I sought the pressure at which the minimum direct gap of AlGa3O6 (Cm) reaches 5.18 eV within 0.02 eV, using GLLB-SC calculations in GPAW. All calculations start from structures that I relaxed previously with PBE. Calculations can be carried out only at the following settings: 0, 2.5, 5, 7.5 and 10 GPa.

The initial calculation at 10 GPa resulted in 5.28 eV. Starting from an extreme setting gave a value that was too high. With every remaining setting on one side, 5 GPa was tried next, and the result was 5.06 eV.

A linear estimate from the last two runs places the target near 7.7 GPa. I therefore ran at 7.5 GPa, the closest setting available, and obtained 5.17 eV. This is close enough to 5.18 eV to fall within the tolerance, so no further runs were needed.